**Finding the thickness of a film with (100) faces that gives Y2ScInN4 (I-4m2) the wanted band gap**

We look for the thickness of a film with (100) faces that gives Y2ScInN4 (I-4m2) a band gap of 1.064 eV, within 0.007 eV. Each run is a PBE calculation in the unnamed plane-wave code. Pick the setting from this list: 4.8, 7.2, 9.6 and 12 Å. Other values cannot be run.

The search starts at 9.6 Å, with a result of 1.101 eV. The value is too high. We do not yet know the direction. A second run at 12 Å gives 1.146 eV. The result moved away from the target. So we turn around and run at 7.2 Å. The result is 1.063 eV. We are close enough to 1.064 eV now, so we stop. In total we made three runs.